This section looks for the biaxial strain in the (10-10) plane at which the volume per atom of Ta2CS (R-3m) is 13.125 Å³, within 0.030 Å³. All runs use PBEsol in VASP. The accessible settings are limited to -3.6, -2.4, -1.2 and 0 %, and no intermediate values can be run.

The first run, at 0 %, gives 13.501 Å³. Because stretching a crystal usually gives it more volume, a value that is too high indicates which side to search next. The choice is -1.2 %, giving 13.307 Å³. From a linear estimate through the last two runs, the target lies near -2.3 %. The run at -2.4 %, the closest available, gives 13.123 Å³. Here the result falls within the tolerance, which concludes the search.

Listed in the following table are all runs, in the order they were made.

| strain (%) | volume per atom (Å³) |
|---|---|
| 0 | 13.501 |
| -1.2 | 13.307 |
| -2.4 | 13.123 |